**Matching a target elastic constant C11 within crystals that contain nitrogen**

The aim is to find, among 15 crystals that contain nitrogen, a crystal whose elastic constant C11 is within 10.00 GPa of 321.10 GPa. Each candidate is calculated in turn with SevenNet-l3i5 in SevenNet 0.13.0. Values of volume per atom for all candidates, taken from earlier calculations, are as follows.

| candidate | structure | volume per atom (Å³) |
|---|---|---|
| Ta5MoN6 | P-31m | 10.8 |
| Al4InN5 | R-3m | 9.3 |
| Hf2TiNbN4 | I-4m2 | 11.1 |
| HfCrN2 | P-6 | 11.1 |
| ZrHf4CN4 | R3m | 12.0 |
| Zr2TaC2N | P-3m1 | 12.2 |
| Zr4AlN3 | P6_3/mmc | 14.5 |
| Zr2RuN3 | P-3m1 | 11.9 |
| TiSnN2 | R-3m | 12.6 |
| Hf2SiGe3N8 | R-3m | 11.2 |
| ZrN | rock salt | 12.3 |
| Ta2MoN3 | P-6m2 | 10.7 |
| CdSiN2 | P3m1 | 12.3 |
| BaSrIN | R3m | 30.3 |
| La2ZrS2N2 | P-6m2 | 20.8 |

Earlier results for crystals that contain nitrogen show that those with a larger volume per atom mostly have a lower elastic constant C11, which guides the choice.

For the first candidate, Ta5MoN6, the elastic constant C11 is 542.19 GPa.

Too high. The next candidate has a larger volume per atom: La2ZrS2N2, at 20.8 Å³, gives 174.13 GPa.

Linearly, the last two results point to a volume per atom of about 16.8 Å³. Among the remaining candidates, Zr4AlN3 (14.5 Å³) is closest. It gives 296.44 GPa.

From the last two results, a straight line suggests a volume per atom of about 13.2 Å³. TiSnN2, with 12.6 Å³, is nearest among the rest and gives 318.23 GPa.

This is the crystal sought, and the search ends.